## PtWS4 (P2/m): lattice parameter b against pressure

The workflow varies the pressure for PtWS4 (P2/m). It stops when the calculated lattice parameter b is within 0.0008 Å of 3.3749 Å. All runs use vdW-DF-cx in SIESTA. The available settings are limited to 0, 0.5, 1 and 1.5 GPa.

The starting setting is 0 GPa. The calculated value there is 3.3859 Å.

The value so far is too high. Since pressure usually shortens the lattice parameters, the next setting is taken from the side this points to. That setting is 1 GPa. It gives 3.3745 Å.

The result is close enough to the target. The search finishes after two runs.

An interpolation between the runs puts the exact value of 3.3749 Å at about 0.965 GPa.